**A crystal with a chosen transverse speed of sound among crystals that contain indium**

The question is which of 9 crystals that contain indium has a transverse speed of sound of 2.74 km/s, to within 0.04 km/s. We answer it with GFN1-xTB calculations in tblite 0.8.0, one candidate at a time. Earlier calculations provide the mean nearest-neighbour distance for every candidate, as the following table shows.

```
candidate     structure  mean nearest-neighbour distance (Å)
Ga3In2As5          Imm2                               2.4723
Al2GaIn4P7          R3m                               2.4741
Ga3In3AsP5           Cm                               2.4547
Al2GaInP4            Pm                               2.4110
In6As3P2N          P31m                               2.4468
In5As2P3          I-4m2                               2.5919
ScAl4Ga2InP8         Pm                               2.3833
Ga2InP3            P3m1                               2.4433
Ga4InAs2P3           P1                               2.4444
```

In earlier results for crystals that contain indium, the transverse speed of sound is mostly lower where the mean nearest-neighbour distance is larger. This guides which candidate we examine next.

A first calculation for In6As3P2N gives 1.82 km/s. Since the result is too low, the next candidate has a smaller mean nearest-neighbour distance. For ScAl4Ga2InP8 (2.3833 Å), we obtain 2.93 km/s. A linear estimate from the last two points suggests a mean nearest-neighbour distance near 2.3942 Å. The closest remaining candidate is Al2GaInP4, at 2.4110 Å, giving 3.18 km/s. The result for Al2GaInP4 moves away from the target, against the rule of thumb, so mean nearest-neighbour distance alone does not determine the outcome. We continue the search. Since the result is too high, the next candidate has a larger mean nearest-neighbour distance. For Ga4InAs2P3 (2.4444 Å), we obtain 2.72 km/s. With this result, the search finds the crystal that matches the target of 2.74 km/s.